To find a crystal with a density of 5.506 g/cm³, within 0.090 g/cm³, among 15 crystals that contain zinc, the candidates are calculated successively with PBE+D3 in CP2K 2026.2. The mean atomic mass of each candidate, already known, is listed in the following table.

```
candidate      structure  mean atomic mass (u)
ZnSiN2              P3m1                 30.37
ZnCd3Te4           P-43m                114.13
Ba3Zn3P2TeO14       P321                 44.42
Zn2CdTe3            P3m1                104.33
ZnIn2S4              I-4                 60.47
ZnS               P6_3mc                 48.72
Zn3AsP             P-6m2                 60.41
MgZn3O4               Cm                 35.56
MgZnTe2               Cm                 86.22
Zn4Te2SeS           Amm2                 78.47
La6ZnSnC2         P4/mmm                104.16
La6ZnPbC2         P4/mmm                113.01
ZnO             P4_2/mnm                 40.69
Zn2Cd2Te3S            Cm                 96.30
ZnCuSn2O6             R3                 46.23
```

For crystals that contain zinc, earlier results suggest that a higher mean atomic mass usually accompanies a higher density, and the candidates are chosen with this in mind.

The search begins with MgZn3O4, whose density is calculated to be 4.810 g/cm³.

Being too low, this value points to a crystal with a higher mean atomic mass. ZnIn2S4, with 60.47 u, is calculated next and gives 4.222 g/cm³.

For ZnIn2S4, the value departs from the target rather than approaching it. This shows that the mean atomic mass is not all that matters, and further candidates are considered. To raise the result, the search moves to a higher mean atomic mass, selecting La6ZnPbC2 (113.01 u). The value obtained is 6.682 g/cm³.

A straight line through the preceding two results meets the target at a mean atomic mass of approximately 87.89 u. The candidate closest to this is MgZnTe2, with 86.22 u, and it yields 4.593 g/cm³.

Drawing a straight line through the two most recent results, the target corresponds to a mean atomic mass of approximately 97.93 u. The closest remaining candidate is Zn2Cd2Te3S, at 96.30 u, which gives 5.480 g/cm³.

With this value, the crystal meets the target of 5.506 g/cm³ and the search is complete after five runs.